For GaSe (R3m), we search for the biaxial strain in the (0001) plane that gives a minimum direct gap of 2.0 eV, with a tolerance of 0.1 eV. The calculations use HSE06@PBE in GPAW 26.7.0. The crystal structures had been relaxed with r2SCAN+D3(BJ) before these calculations. Runs can only be done at the following settings: -2, -1, 0, +1 and +2 %.

At 0 %, our first calculation gives 1.7 eV. That is too low. One run does not tell us which way to go, so we make a second run at +1 %, which gives 1.4 eV. The linear estimate from the last two runs is about −1.0 %. At −1 %, the nearest available setting, we get 2.0 eV. That falls within the tolerance, so the search is finished.